A crystal with a set effective hole mass, chosen from crystals of three elements

One candidate at a time, r2SCAN calculations in VASP give the effective hole mass of 10 crystals of three elements, with the aim of reaching 1.51 mₑ within 0.08 mₑ. Earlier calculations provide the minimum direct gap for every candidate, as listed in the table.

| candidate | structure | minimum direct gap (eV) |
|---|---|---|
| BaBrF | P4/nmm | 5.41 |
| KBaI3 | Pnma | 4.56 |
| Ba2CdO3 | Pnma | 2.61 |
| In5B2N7 | R3m | 0.37 |
| B4PN3 | Pm | 1.92 |
| Nb8Ag2O21 | C2/m | 2.03 |
| TiGeO4 | P-42_1m | 1.97 |
| Ca3SbN | Pm-3m | 0.72 |
| K2SnBr6 | P4/mnc | 2.02 |
| Zr3TiO8 | P4/mmm | 1.92 |

The search is guided by earlier results for crystals of three elements, in which those with a larger minimum direct gap mostly also have a larger effective hole mass.

For the first candidate, Nb8Ag2O21, the calculated effective hole mass is 2.52 mₑ. This is above the target, and In5B2N7 is chosen next for its smaller minimum direct gap of 0.37 eV. It yields 0.20 mₑ. The last two results, joined by a straight line, point to a minimum direct gap of about 1.31 eV. Running Ca3SbN (0.72 eV), the nearest remaining, gives 0.21 mₑ. This is too low, so a crystal with a larger minimum direct gap is next: K2SnBr6, whose minimum direct gap is 2.02 eV. It gives 1.26 mₑ. For reference, the minimum direct gap sought lies in the interval from 2.02 eV to 2.03 eV, as follows from the results so far and the rule used to choose candidates. The untried candidates all lie outside this interval. The search therefore closes without a match, and the closest computed value is 1.26 mₑ, for K2SnBr6.